For Na2Li2TeSe3 (P3m1), the aim is to find the pressure at which the lattice parameter c comes to 10.8053 Å, within 0.0090 Å, using PBE calculations in Quantum ESPRESSO 7.5. Within this work, runs are possible at 0, 0.5, 1 and 1.5 GPa and at no other settings.

First, 1.5 GPa is tried, giving 10.6984 Å. It is known that pressure usually shortens the lattice parameters. With the present value too low, the next run therefore uses 0.5 GPa, which yields 10.8020 Å. Since this result is close enough to the target of 10.8053 Å, the search ends.